Using LDA in GPAW 26.7.0, we search for the biaxial strain in the (0001) plane at which Sc2AlInO6 (R3) has a band gap of 3.497 eV, to within 0.030 eV. The calculations start from structures previously relaxed with PBE. Calculations are available only at -2, -1, 0, +1 and +2 %.

A first run at 0 % returns 3.309 eV. The value is too low. One run cannot indicate the direction, so we add a second run at +2 %, which gives 2.949 eV. Drawing a straight line through the last two results gives about -1.0 % for the target. At -1 %, the nearest setting available, the result is 3.414 eV. The linear estimate from the last two runs places the target near -1.5 %. We run at -2 %, the closest available setting, and obtain 3.494 eV. This value falls within the tolerance, and no further runs are needed.